Runs with PBE in VASP 6.6.1 determine at which strain along [0001] under uniaxial stress the volume per atom of Si7GeC8 (P3m1) comes to 10.602 Å³, within 0.010 Å³. The settings open to calculation are -1.5, -0.75, 0, +0.75 and +1.5 %, and no others.

At -1.5 % the result is 10.571 Å³. So far the result is too low, and because stretching a crystal usually gives it more volume, the search moves to 0 %: 10.702 Å³. Between -1.5 % and 0 % the target is crossed. The run at -0.75 % gives 10.636 Å³. No available setting gives 10.602 Å³ within the tolerance. It falls between the results for -1.5 % and -0.75 %, and the closer of these is -1.5 %, with 10.571 Å³. Linear interpolation suggests about -1.14 %.